The aim here is to find the strain along [0001] under uniaxial stress at which the volume per atom of AlAs (wurtzite) comes to 22.86 Å³, within 0.03 Å³. Each step is an rSCAN calculation run in VASP. Calculations are available only at -2, -1, 0, +1 and +2 %, so the answer has to be one of these settings.

A first calculation at -1 % yields 22.71 Å³. With the value too low, the relevant fact is that stretching a crystal usually gives it more volume. Accordingly the next run uses 0 %, giving 22.86 Å³. This is within the tolerance, so the search ends here.